**The bulk modulus of crystals of space group C2 that contain nitrogen and the search for a target value**

The search is among 11 crystals of space group C2 that contain nitrogen. The target is a bulk modulus of 185 GPa, within 7 GPa. Calculations are made singly, with PET-MAD-S 1.6 in UPET. Values of formation energy from earlier calculations are available for all candidates. They are shown here.

| candidate | formation energy (eV/atom) |
|---|---|
| Ta2Nb2P3N | -0.91 |
| Sc3Ga2InN6 | -1.12 |
| Nb4AsN3 | -0.81 |
| Ga3In2As3N2 | -0.28 |
| In5Sb2AsN2 | -0.05 |
| MgZn3Si2Sn2N8 | -0.63 |
| Nb2VCN2 | -1.03 |
| TaNbN2 | -1.30 |
| Ge3Sn3N8 | 0.07 |
| ZrSi2Ge3N8 | -0.68 |
| Al4N3F3 | -2.19 |

Earlier results for crystals of space group C2 that contain nitrogen show that those with a higher formation energy mostly have a lower bulk modulus. This is used to guide the choice. A first calculation is made for Ta2Nb2P3N. It gives 204 GPa. Too high a value is found. Next comes ZrSi2Ge3N8, whose formation energy is higher, at -0.68 eV/atom. The result is 189 GPa. This is the crystal that was looked for, and the search ends.